Finding the biaxial strain in the (010) plane that gives LaScSi2O7 (C2) the wanted minimum direct gap

The question is at which biaxial strain in the (010) plane the minimum direct gap of LaScSi2O7 (C2) reaches 4.639 eV, within 0.020 eV. I answered it with PBEsol calculations in SIESTA. Before these calculations, the structures were relaxed with r2SCAN. At the moment the only settings I can compute are 0, +0.8, +1.6 and +2.4 %.

At +2.4 %, the first result is 4.586 eV. Since the first run already used a setting at the end of the range, there was nowhere to go but back. Its value had been too low. I moved to +1.6 %. That run gives 4.682 eV. Between the neighbouring settings +1.6 % and +2.4 %, the result passes through 4.639 eV. Neither of them lands within the tolerance, though. +1.6 % comes closest, with 4.682 eV. If the result changed linearly between them, the target would sit at roughly +1.96 %.